The question addressed here is at which pressure the lattice parameter c of ZnS (R3m) equals 46.72 Å to within 0.09 Å. Calculations with PET-OMat-S+D3(BJ) in UPET 0.3.1 are used to answer it. The available runs are restricted to the settings 0, 3, 6 and 12 GPa.

At 3 GPa, the first run yields 46.12 Å.

It is known that pressure usually shortens the lattice parameters. With the present value too low, the appropriate next setting is 0 GPa, and it gives 46.66 Å. This meets the target: at 0 GPa, the result is 46.66 Å.